The task is to find which of 10 crystals that contain indium has a bulk modulus of 131.40 GPa, give or take 4.00 GPa. Each candidate is calculated in turn with PET-MAD-S 1.6+D3(BJ), using UPET. The starting point is the formation energy of each candidate, which earlier calculations have already supplied:

```
candidate,formation energy (eV/atom)
ScInN2 (Pna2_1),-1.0652
Al2InP2N (P3m1),-0.3898
AlGa2InSb4 (P3m1),-0.1891
GaInSe2 (P6_3mc),-0.6531
GaInSb2 (P3m1),-0.1755
AlInS3 (R32),-1.0464
Al2GaIn3N6 (Cm),-0.7047
Sc5Ga2InN8 (P1),-1.4380
GaInSb2 (Cm),-0.1785
In6SbAsP4 (Cm),-0.3157
```

For crystals that contain indium, earlier results suggest a useful rule: where the formation energy is higher, the bulk modulus is mostly lower. This helps decide which candidate to try.

The first candidate is In6SbAsP4, whose bulk modulus comes out at 60.90 GPa. Since the value falls short, the search moves to AlInS3, whose formation energy of -1.0464 eV/atom is lower. It gives 95.29 GPa. Too low, so we move to a lower formation energy. The choice is Sc5Ga2InN8, whose formation energy is -1.4380 eV/atom, and its result is 142.13 GPa. The result is above the target. Turning to a crystal with a higher formation energy, we pick ScInN2 (-1.0652 eV/atom) and get 133.66 GPa. This result is within the tolerance, and so this crystal is the answer to the search.